# Finding a crystal with a target shear modulus among crystals of space group P-43m

We search 11 crystals of space group P-43m for a shear modulus of 123.41 GPa, allowing 1.00 GPa. The shear modulus of each candidate is computed separately with SevenNet-0 in SevenNet 0.13.0.

Earlier calculations already provide the mean nearest-neighbour distance for every candidate, listed here.

| candidate | mean nearest-neighbour distance (Å) |
|---|---|
| Ga4Sb3P | 2.535 |
| Ga4PN3 | 2.062 |
| Si5Ge3 | 2.389 |
| Zn4Se3S | 2.425 |
| BeCu3Te4 | 2.483 |
| ZnCd3Se4 | 2.577 |
| ZnCd3S4 | 2.455 |
| ZnCd3Te4 | 2.765 |
| Zn3CdO4 | 2.042 |
| ZnCd3O4 | 2.095 |
| Ge3C5 | 1.756 |

For crystals of space group P-43m, earlier results link a larger mean nearest-neighbour distance to a lower shear modulus in most cases. Candidates are picked with this in mind.

First, Zn4Se3S: the result is 23.74 GPa.

The value is short of the target, so we pick Ge3C5, whose mean nearest-neighbour distance is smaller at 1.756 Å. The calculation gives 123.89 GPa.

This is within the tolerance, so this crystal is the one sought.